**Share of As replaced by Sb as a means of setting the band gap of BAs (zinc blende)**

At what share of As replaced by Sb does the band gap of BAs (zinc blende) reach 1.04 eV, within 0.02 eV? We answer this with PBE calculations in Quantum ESPRESSO 7.5. Runs are limited to 0, 25, 50, 75 and 100 %, and no intermediate settings are available.

The first run, at 75 %, gives 0.83 eV.

As the result is too low and the direction of change is not yet known, a second calculation follows at 100 %. It yields 0.77 eV.

Reversing direction after a step that went the wrong way, we run at 25 % and find 1.04 eV.

This value, 1.04 eV at 25 %, meets the target of 1.04 eV, so three runs were sufficient.